### Which biaxial strain in the (010) plane brings HfO2 (P2_1/c) to the wanted effective electron mass?

Our target is an effective electron mass of 1.15 mₑ for HfO2 (P2_1/c), within 0.02 mₑ. We vary the biaxial strain in the (010) plane and calculate each setting with LDA in VASP. A relaxation with PBEsol provides the crystal structures for these calculations. We restrict the search to -1, -0.5, 0, +0.5 and +1 %, since the setup allows runs at these settings only.

At 0 %, the first calculation yields 1.27 mₑ. Too high so far. To learn which way to go, we add a run at +0.5 %, which gives 1.37 mₑ.

By a linear estimate, the target lies at about -0.60 %. The run at -0.5 %, the nearest available setting, gives 1.20 mₑ. A linear estimate from the last two runs puts the target near -0.79 %. We run the nearest available setting, -1 %, and get 1.16 mₑ. That meets the tolerance, and the search for 1.15 mₑ ends here.

For reference, the table below gives each run described so far, in the order of execution.

```
strain (%)  electron mass (mₑ)
0                         1.27
0.5                       1.37
-0.5                      1.20
-1                        1.16
```